Goal: find, among 14 crystals that contain selenium, a crystal whose volume per atom is 31.019 Å³ within 0.300 Å³. Calculations use revPBE+D3(BJ) in SIESTA, one candidate at a time. The mean atomic mass of each candidate is already known and is listed below.

| candidate | structure | mean atomic mass (u) |
|---|---|---|
| SrMgTeSe | R3m | 79.62 |
| Zn3Se2S | I-4m2 | 64.36 |
| CaMgTeSe | R3m | 67.74 |
| NaInSe2 | R-3m | 73.94 |
| MgSe | rock salt | 51.64 |
| Ga2SeS | P-3m1 | 62.62 |
| ZnCd2Te2Se | P3m1 | 104.06 |
| BaMgTeSe | R3m | 92.05 |
| Cd3Se2S | I-4m2 | 87.87 |
| Mg3CdSe4 | P-43m | 62.65 |
| Cd2SeS | P3m1 | 83.96 |
| GaInAg2Se4 | I-4 | 89.52 |
| BiSbTe2Se | R3m | 132.98 |
| Mg3Se2S | I-4m2 | 43.82 |

Earlier results for crystals that contain selenium show that those with a higher mean atomic mass mostly have a larger volume per atom. This guides the choice among the candidates. NaInSe2 is calculated first and gives 23.600 Å³. Since this falls short, a candidate with a higher mean atomic mass is chosen: BiSbTe2Se (132.98 u), which returns 30.845 Å³. Found it. This crystal meets the tolerance after two runs.